## Searching among crystals of four elements for a chosen maximum zone-centre phonon frequency without LO shift

Among 10 crystals of four elements, a crystal with a maximum zone-centre phonon frequency without LO shift of 312.0 cm⁻¹ is sought, with a tolerance of 4.0 cm⁻¹. Each candidate is calculated in turn, using PBE+D3(BJ) in VASP 6.6.1. The candidates are listed below together with their mean nearest-neighbour distance. Each value is taken from earlier calculations.

| candidate | structure | mean nearest-neighbour distance (Å) |
|---|---|---|
| SbAsTeSe2 | R3m | 2.779 |
| AgBiPI | R3m | 2.814 |
| Pt2TeSe2S | P3m1 | 2.532 |
| BiSb3Te4S2 | R3m | 2.920 |
| InSbTeSe2 | R3m | 2.823 |
| PtSnSe2S2 | C2/m | 2.484 |
| GeSn3Se4S4 | P3m1 | 2.567 |
| Sc2Te2ICl | P3m1 | 2.802 |
| ZrHf2Se3S3 | Cm | 2.577 |
| Al4Te2SeS | P3m1 | 2.517 |

The choice of candidates rests on earlier results for crystals of four elements. In these, the maximum zone-centre phonon frequency without LO shift is mostly lower where the mean nearest-neighbour distance is larger.

Beginning with SbAsTeSe2, the calculated maximum zone-centre phonon frequency without LO shift is 208.5 cm⁻¹.

Being below the target, this calls for a candidate with a smaller mean nearest-neighbour distance. ZrHf2Se3S3, at 2.577 Å, gives 310.1 cm⁻¹.

The target was 312.0 cm⁻¹, and this result lies within the tolerance. This crystal is therefore the one that was sought.